### Strain along [11-20] under uniaxial stress as a control parameter for the Fermi velocity of TiMoSeS (P3m1)

At which strain along [11-20] under uniaxial stress does TiMoSeS (P3m1) reach a Fermi velocity of 3.94 ×10⁵ m/s, within 0.01 ×10⁵ m/s? We determine this by LDA calculations with CP2K. No settings other than -1.5, -0.75, 0, +0.75 and +1.5 % can be used for a run.

The starting point is 0 %, with a result of 3.92 ×10⁵ m/s. The result lies below the target. Since one run gives no direction, we probe at −1.5 % and get 3.96 ×10⁵ m/s. The last two runs, joined by a straight line, point to roughly −0.75 %. At −0.75 %, the nearest setting available, the result is 3.94 ×10⁵ m/s. That is close enough to the target, and no further run is needed.